Which of 11 crystals that contain tin has a minimum direct gap of 0.5 eV, within 0.1 eV? To answer this, the minimum direct gap is calculated for one candidate at a time with PW91 in GPAW. Each structure had first been relaxed with r2SCAN. For every candidate, the mean atomic mass is known in advance:

| candidate | structure | mean atomic mass (u) |
|---|---|---|
| Si5Ge6Sn | Pm | 57.91 |
| Ge2Sn6Te2Se5S | Pm | 96.23 |
| ZrHf2SnS8 | I-42m | 68.62 |
| HfSnPb2O6 | Pmm2 | 80.76 |
| GeSn2Te2Se | P3m1 | 107.37 |
| Rb2SnBr6 | Fm-3m | 85.45 |
| CdSnO2 | P2_1/m | 65.78 |
| Mg4TiSnO8 | F-43m | 27.98 |
| K2SnF6 | Fm-3m | 34.54 |
| Ge2Sn2Te3Se | Cm | 105.56 |
| SnO2 | P6_222 | 50.24 |

For crystals that contain tin, previous results indicate that the mean atomic mass and the minimum direct gap tend to move in opposite directions, a higher mean atomic mass mostly accompanying a smaller minimum direct gap. The next candidate is chosen with this in mind.

First, Rb2SnBr6 is calculated, giving a minimum direct gap of 1.2 eV. The result is above the target, which points to a crystal with a higher mean atomic mass. Ge2Sn6Te2Se5S, whose mean atomic mass is 96.23 u, gives 1.0 eV. This is too high, so the next candidate has a higher mean atomic mass: Ge2Sn2Te3Se, with 105.56 u. It gives 0.5 eV. This is the crystal sought, as its value is close enough to 0.5 eV.